For Ni4Si3Ge (Amm2), the share of Ni replaced by Co is varied until the calculated volume per atom equals 11.278 Å³ within 0.020 Å³. All runs use PBEsol in VASP 6.6.1. Only the following settings can be evaluated: 0, 25, 50, 75 and 100 %.

The first run, at 25 %, gives 11.580 Å³. The value is too high, and one run alone does not indicate the direction of change. A second run at 75 % gives 11.383 Å³. The last step went in the right direction but not far enough. The next run, at 100 %, gives 11.265 Å³. The result agrees with the target of 11.278 Å³ within the tolerance, so no further runs are needed. If interpolated between the runs, exactly 11.278 Å³ would correspond to approximately 97.2 %.